## Tuning the volume per atom of PbO2 (rutile) by varying the biaxial strain in the (110) plane

In this example, the biaxial strain in the (110) plane is sought at which the volume per atom of PbO2 (rutile) reaches 14.04 Å³, within 0.02 Å³. The question is answered by calculations with LDA in VASP 6.6.1. It should be kept in mind that runs are possible at -0.5, 0, +0.5 and +1 % and at no other settings.

The search is started at −0.5 %, where 13.72 Å³ is obtained. A value that is too low has been obtained. As stretching a crystal usually gives it more volume, the next run is made at +0.5 %. This run yields 13.94 Å³. If a straight line is drawn through the last two results, the target is reached at about +0.95 %. The run is made at the nearest available setting, +1 %, and gives 14.05 Å³. This is within the tolerance, so the search is complete.